Our question: among 13 crystals that contain zinc, which one has a minimum direct gap of 0.80 eV, to within 0.06 eV? Each candidate is calculated separately with PW91 in GPAW 26.7.0. The structures used here were relaxed beforehand with PBEsol, another method. Before starting, it helps to list what we already know: the mean atomic mass of every candidate.

```
candidate          mean atomic mass (u)
Zn6Te2SeS3 (P3m1)                 68.55
ZnCd3HgTe5 (Cm)                  124.12
ZnHgS2 (P3m1)                     82.52
ZnP2 (P4_12_12)                   42.44
Zn4SeS3 (P-43m)                   54.58
ZnCd3HgS5 (Cm)                    76.35
InGaZnO4 (R3m)                    44.85
Zn2HgSe2S (I-4m2)                 86.89
ZnCd2Te3 (P3m1)                  112.17
Zn2SeS (P3m1)                     60.45
MgZnO2 (R-3m)                     30.42
MgZn2Se3 (I-4m2)                  65.33
MgZn3O4 (P3m1)                    35.56
```

Earlier results for crystals that contain zinc show that those with a higher mean atomic mass mostly have a smaller minimum direct gap. We can use this to guide our choice.

The first candidate is Zn4SeS3, and its minimum direct gap comes out as 1.89 eV. Too high. The next candidate should have a higher mean atomic mass, so we take ZnHgS2, at 82.52 u, and get 0.45 eV. A linear estimate from the last two results suggests a mean atomic mass of about 75.73 u. Among the crystals still left, ZnCd3HgS5 is nearest, at 76.35 u. Its result is 0.82 eV. This crystal matches the target closely enough, and the search is complete.